Among 14 cadmium-doped crystals, one with a change in volume per atom of -0.4 % within 0.1 % is sought. PBEsol calculations in the unnamed plane-wave code treat one candidate at a time. For each candidate, the distance to the site's neighbours is known from earlier calculations:

| candidate | crystal structure | defect | mean distance to neighbours (Å) |
|---|---|---|---|
| MnGaCu2Te4 | I-4 | Cd-doped, cell of 32 atoms | 2.7804 |
| MgAl2O4 | Cmcm | Cd-doped, cell of 70 atoms | 2.1533 |
| GaAl3As4 | P-3m1 | Cd-doped, cell of 32 atoms | 2.7403 |
| BaCu2O2 | I4_1/amd | Cd-doped, cell of 30 atoms | 2.2563 |
| In | bcc | Cd-doped, cell of 32 atoms | 3.1665 |
| ZnWO4 | P2/c | Cd-doped, cell of 24 atoms | 2.2271 |
| Al2TeC | R3m | Cd-doped, cell of 64 atoms | 2.1551 |
| In6SbAsP4 | C222 | Cd-doped, cell of 24 atoms | 2.6123 |
| Pd2Si | Pnma | Cd-doped, cell of 24 atoms | 2.5891 |
| CuBSe2 | I-42d | Cd-doped, cell of 40 atoms | 2.5637 |
| CsLaS2 | R-3m | Cd-doped, cell of 28 atoms | 2.7872 |
| BaAl2O4 | P6_322 | Cd-doped, cell of 42 atoms | 2.0874 |
| AlNi7 | Fm-3m | Cd-doped, cell of 32 atoms | 2.5408 |
| Ba2In2O5 | Ima2 | Cd-doped, cell of 36 atoms | 2.2669 |

In earlier results for cadmium-doped crystals, those whose distance to the site's neighbours is larger mostly have a smaller change in volume per atom. The selection follows this rule, restricted to cadmium-doped crystals.

Starting with Cd-doped AlNi7, the calculated change in volume per atom is 1.7 %. The next candidate, Cd-doped In, has a larger distance to the site's neighbours of 3.1665 Å and gives -0.4 %. This crystal is the one that was looked for. No further candidates are checked.